## Screening crystals of space group I4/mmm that contain oxygen for a target minimum direct gap

We search 12 crystals of space group I4/mmm that contain oxygen for a minimum direct gap of 3.15 eV, allowing a deviation of 0.10 eV. The calculations, one candidate at a time, use PBEsol in VASP. Earlier calculations already give the volume per atom for each candidate, as listed in the following table.

```
candidate    volume per atom (Å³)
Ba2ZrO4                     16.78
KCuO                        19.36
Y2MgO4                      11.79
Rb2Li2Br2O                  23.53
Mg4ZnO5                      9.42
Li3PO4                       7.58
Sr2Zn3As2O2                 17.20
Ba4Bi2O                     36.67
Hf2SnO6                     10.70
Cs2HgO2                     27.77
Ba3In2O5F2                  16.47
Lu2MgO4                     11.42
```

Since earlier results for crystals of space group I4/mmm that contain oxygen show that those with a larger volume per atom mostly have a smaller minimum direct gap, we let the volume per atom guide our choice.

1. As a first candidate we take Ba3In2O5F2, which gives 2.67 eV.
2. Too low. A crystal with a smaller volume per atom should bring us closer, so we try Y2MgO4 with 11.79 Å³, which gives 3.09 eV.

This crystal is therefore the one we were looking for, and the search ends here.